Searching among crystals that contain hafnium for a crystal with a given density

Question: which of these 9 crystals that contain hafnium reaches a density of 3.44 g/cm³, within 0.30 g/cm³? I answer it by calculating candidates one by one with revPBE in SIESTA 5.4.2.

I use the known mean atomic mass of the candidates, given in the following table.

```
candidate,structure,mean atomic mass (u)
ZrHfGe2O8,I-4,45.25
HfGeO4,F-43m,52.52
HfO2,Pbcn,70.16
HfSiC2,P6_3mc,57.65
HfN,rock salt,96.25
HfTiW2O8,Cmm2,60.17
HfCr2,cubic Laves,94.16
HfSi2O6,C222,36.74
ZrHfN2,P4/mmm,74.43
```

Earlier results for crystals that contain hafnium show that those with a higher mean atomic mass mostly have a higher density. I use this to choose the next candidate. I start with ZrHfN2, whose density comes out as 10.19 g/cm³. Too high. I move to a lower mean atomic mass and choose HfSi2O6 (36.74 u), which gives 3.50 g/cm³. With 3.50 g/cm³, HfSi2O6 is close enough to 3.44 g/cm³. The search took two runs.